This report covers a search among 8 crystals of two elements for a Debye temperature of 548.10 K within 20.00 K. Each candidate is calculated separately with PBE in VASP. The mean nearest-neighbour distance of each candidate is known from earlier calculations and is listed below.

| candidate | structure | mean nearest-neighbour distance (Å) |
|---|---|---|
| Li3In | Fm-3m | 2.885 |
| SiC3 | P-4m2 | 1.697 |
| SrB6 | Pm-3m | 1.903 |
| Ni3Ir | Cu3Au type | 2.556 |
| Si3Sn5 | P-43m | 2.674 |
| Co3Tc | Cu3Au type | 2.522 |
| MgSe | zinc blende | 2.595 |
| MgS2 | R-3m | 2.269 |

In earlier results for crystals of two elements, mean nearest-neighbour distances and Debye temperatures mostly moved in opposite directions: a larger mean nearest-neighbour distance, a lower Debye temperature. This trend guides the selection here. Starting with Li3In, the calculated Debye temperature is 274.10 K. The value falls short of the target. Next is MgSe, which has a smaller mean nearest-neighbour distance (2.595 Å). Result: 252.30 K. The value for MgSe went the wrong way, which shows that mean nearest-neighbour distance is not all that counts. The search proceeds. Since the result is below target, Co3Tc is chosen for its smaller mean nearest-neighbour distance of 2.522 Å. It gives 540.90 K. This is the crystal that was looked for, and the search ends.